**Tuning the volume per atom of AgAu2Sn (P-6m2) by biaxial strain in the (0001) plane**

For AgAu2Sn (P-6m2), we want the biaxial strain in the (0001) plane at which its volume per atom equals 20.75 Å³ within 0.04 Å³. Runs with PET-OMAD-S in UPET settle this. Calculations were possible only at -2, -1, 0, +1 and +2 %.

Starting with +1 %, we get 21.37 Å³.

The value so far is too high. Since stretching a crystal usually gives it more volume, the next setting should lie on the side that corrects this, so we try 0 %, which gives 21.14 Å³.

The straight line through the last two points meets the target at roughly -1.7 %. At -2 %, the closest available setting, the result is 20.76 Å³.

The result is within the tolerance, so the search is complete after three runs in total.